# Finding the thickness of a hydrogen-capped film with (110) faces that gives SiGe (zinc blende) a target ionisation energy

Using VASP with BLYP, we search for the thickness of a hydrogen-capped film with (110) faces at which SiGe (zinc blende) has an ionisation energy of 4.62 eV, to within 0.03 eV. Runs can be done at 4, 5.9, 7.9 and 9.9 Å, but not at any setting in between or beyond.

A first calculation at 7.9 Å yields 4.50 eV.

We are below the target, and with only one run we cannot say which way to go. Trying 5.9 Å gives 4.63 eV.

This lies within the tolerance, and we stop here after two runs.